We searched 17 crystals that contain oxygen for a shear modulus of 101.46 GPa within 3.00 GPa, running MACE-MPA-0+D3(BJ) in MACE on one candidate at a time.

Earlier calculations had given the formation energy for every candidate, as listed below.

| candidate | structure | formation energy (eV/atom) |
|---|---|---|
| TiO2 | rutile | −3.216 |
| ScInO3 | R32 | −2.762 |
| Zr3GeO8 | C2/m | −3.070 |
| Rb3AuO2 | R-3c | −1.098 |
| GdGaO3 | R3c | −2.885 |
| Na2GaH4ClO4 | P4/nmm | −1.646 |
| SrMgTi2O6 | Fm-3m | −3.043 |
| Y2Bi3SbBr2O8 | I4mm | −2.272 |
| Sc2ZnO4 | spinel | −3.116 |
| LiTa2AgO6 | Cmmm | −2.477 |
| Li2SnTeO6 | R3 | −1.814 |
| MgGeO3 | R32 | −2.330 |
| Ba2SrSi6N2O12 | P3 | −2.905 |
| Si3As2O9 | P6_3/m | −2.391 |
| BaZrAl2O6 | P4/mmm | −3.072 |
| HfTiPb2O6 | Fm-3m | −2.634 |
| Li2HfTeO6 | R3 | −2.398 |

Earlier results for crystals that contain oxygen showed that those with a higher formation energy mostly had a lower shear modulus, and this guided the choice.

We started with Na2GaH4ClO4, which gave 13.41 GPa. To bring the value up, we picked TiO2, with a lower formation energy of −3.216 eV/atom, and obtained 99.85 GPa. It met the target of 101.46 GPa, so no further crystals were examined.